# Search over pressure for a target mean nearest-neighbour distance in TiPbSO2 (P4mm)

Our aim was to locate the pressure at which TiPbSO2 (P4mm) has a mean nearest-neighbour distance of 2.1246 Å, allowing a deviation of 0.0010 Å, and we did this through a series of PBE calculations in Quantum ESPRESSO 7.5. Only the settings 0, 5, 10 and 20 GPa were available for runs, and no values between them have been computed.

We began at 0 GPa and obtained 2.1564 Å. Since pressure usually brings the atoms closer together, and the value found so far was too high, the search shifted to 10 GPa, where the result was 2.1281 Å.

The last step went in the right direction but not far enough, so we continued further to 20 GPa, which gave 2.1221 Å. The search ended without a setting that meets the tolerance. The target of 2.1246 Å lies between the results for the neighbouring settings 10 GPa and 20 GPa, but neither comes close enough, and the nearer of the two is 20 GPa with 2.1221 Å. A straight line between the two results reaches the target at about 15.8 GPa.

The table below lists all runs described so far, in the order in which they were made.

| pressure (GPa) | mean nearest-neighbour distance (Å) |
|---|---|
| 0 | 2.1564 |
| 10 | 2.1281 |
| 20 | 2.1221 |